**Finding the strain along [110] under uniaxial stress at which TiFePd6 (P4/mmm) reaches a set density**

Problem: at which strain along [110] under uniaxial stress does the density of TiFePd6 (P4/mmm) reach 10.400 g/cm³, within 0.006 g/cm³? Calculations with EAM in LAMMPS 22 Jul 2025 answer this. At settings other than -1.2, 0, +1.2 and +2.4 %, no runs are possible.

A first calculation at 0 % yields 10.383 g/cm³. The value so far is too low. Since stretching a crystal usually lowers its density, the next setting is -1.2 %, which gives 10.413 g/cm³. Final answer: none of the settings works. The results for -1.2 % and 0 %, two neighbouring settings, bracket the target of 10.400 g/cm³, but both lie outside the tolerance. The best is -1.2 %, with 10.413 g/cm³. Linear interpolation reaches the target at roughly -0.7 %.